Here we search for the biaxial strain in the (100) plane that gives Ta3S2 (Aem2) a volume per atom of 18.49 Å³, with a tolerance of 0.06 Å³, by running CHGNet 0.3.0 calculations in the chgnet package. Runs are available at -3, -1.5, 0, +1.5 and +3 % and at no other settings.

A first calculation at −1.5 % yields 18.15 Å³. The result is too low, and stretching a crystal usually gives it more volume. Following that, we choose +1.5 % for the next run and obtain 18.78 Å³. A straight line through the last two runs reaches the target at about +0.1 %. The nearest available setting is 0 %, which gives 18.45 Å³. This is within the tolerance of the target, so the search ends here after three runs.